Calculations with LDA in Quantum ESPRESSO are used to find which of 10 crystals that contain barium reaches an electronic permittivity of 2.641, within 0.200. We go through the candidates one by one. We start from values found in earlier calculations. The following table gives the band gap for each candidate.

\begin{tabular}{lrr}
\hline
candidate & structure & band gap (eV) \\
\hline
BaZrO3 & cubic perovskite & 3.2 \\
Ba3CdF8 & Pm-3m & 4.5 \\
BaSrTi2O6 & Fm-3m & 1.8 \\
BaAgTeF & P4/nmm & 1.6 \\
BaTiO3 & cubic perovskite & 1.8 \\
BaO2 & I4/mmm & 2.0 \\
BaTiO3 & P4mm & 1.8 \\
Ba3PbSe4 & Pm-3m & 1.5 \\
BaSe & rock salt & 1.7 \\
BaCd3F8 & Pm-3m & 3.2 \\
\hline
\end{tabular}

We can make use of earlier results for crystals that contain barium. In those, the band gap and the electronic permittivity mostly move in opposite directions, so a larger band gap points to a lower electronic permittivity.

Our first calculation is for BaSe. The electronic permittivity is 5.653. The value is above the target. We therefore choose BaCd3F8, which has a larger band gap of 3.2 eV, and obtain 2.842. We are above the target, so the next crystal should have a larger band gap. Ba3CdF8 fits, with 4.5 eV, and gives 2.580. That is close enough to 2.641, and the search ends with this crystal.